I search for the biaxial strain in the (001) plane that brings the density of PbZrO3 (Amm2) to 7.879 g/cm³ ± 0.010 g/cm³, calculating with PBEsol in Quantum ESPRESSO. I can run calculations only at the following settings: 0, +1, +2 and +3 %.

Run one, at 0 %: 7.955 g/cm³. The value so far is too high. Since stretching a crystal usually lowers its density, I moved to +1 %, which gives 7.873 g/cm³. That meets the target: at +1 %, the value is 7.873 g/cm³, after two runs. By interpolation, the setting for exactly 7.879 g/cm³ is about +0.93 %.